We search 10 crystals of space group Pm for a minimum direct gap of 0.69 eV, within 0.09 eV, calculating one candidate at a time with r2SCAN in GPAW. Earlier calculations provide the mean nearest-neighbour distance for each of the candidates, which we collect in the table below.

\begin{tabular}{lr}
\hline
candidate & mean nearest-neighbour distance (Å) \\
\hline
Al3GaSb2As2 & 2.5171 \\
Zn4SeS3 & 2.3405 \\
Si3GeSn2N8 & 1.7871 \\
K2GeSnI6 & 2.9785 \\
Al4AsP3 & 2.3821 \\
Si3Ge3N8 & 1.7697 \\
Pb2TeSe & 3.0824 \\
Ba2SrTi3O9 & 2.0655 \\
Zr2TiPb3O9 & 2.0420 \\
Si5Ge3 & 2.3719 \\
\hline
\end{tabular}

To decide which candidate to try, we rely on earlier results for crystals of space group Pm, in which those with a larger mean nearest-neighbour distance mostly have a smaller minimum direct gap.

1. We start with Ba2SrTi3O9 and obtain a minimum direct gap of 2.98 eV.
2. The value is too high. A larger mean nearest-neighbour distance should help, so we take Pb2TeSe, whose mean nearest-neighbour distance is 3.0824 Å, and obtain 0.78 eV.

We have therefore found the crystal in question and can stop here.